Among 11 crystals that contain sulfur, we look for a band gap of 2.445 eV, within 0.100 eV. Calculations with SCAN+rVV10 in VASP handle one candidate at a time. Each candidate's formation energy is already known from past calculations. The table gathers them in one place.

| candidate | formation energy (eV/atom) |
|---|---|
| YInSeS (R3m) | -1.56 |
| HgSnS2 (P3m1) | -0.33 |
| Mg4TeS3 (Cm) | -1.47 |
| Mg2TeS (Cm) | -1.28 |
| MgCd2SeS2 (Imm2) | -1.02 |
| Li2MgSiSe3S (Cm) | -1.18 |
| HgS (wurtzite) | -0.19 |
| CuAu2PS4 (I-4) | -0.14 |
| MgCd2S3 (Immm) | -1.04 |
| NiS (rock salt) | -0.37 |
| MgGaInS4 (R3m) | -0.96 |

In earlier results for crystals that contain sulfur, those with a higher formation energy mostly had a smaller band gap. This rule shapes which candidate comes next.

We start with MgCd2SeS2. The calculation gives 2.013 eV.

That is too low, so the next candidate should have a lower formation energy. The choice is Mg2TeS, whose formation energy is -1.28 eV/atom. It gives 2.470 eV.

It lies within the tolerance, so this is the crystal that was sought. The search took two runs.